Target: a band gap of 0.77 eV for WMoSe2S2 (Cm), within 0.01 eV. Setting varied: biaxial strain in the (100) plane. Method: LDA in SIESTA 5.4.2. Values are available at -1, -0.5, 0, +0.5 and +1 %. Other settings have no entries.

We start at 0 %. This gives 0.73 eV. The result is below the target. A second run at -1 % shows the direction. It gives 0.80 eV. A straight line through the last two runs reaches the target at about -0.57 %. The nearest available setting is -0.5 %. It gives 0.77 eV. This is within the tolerance. The search ends here.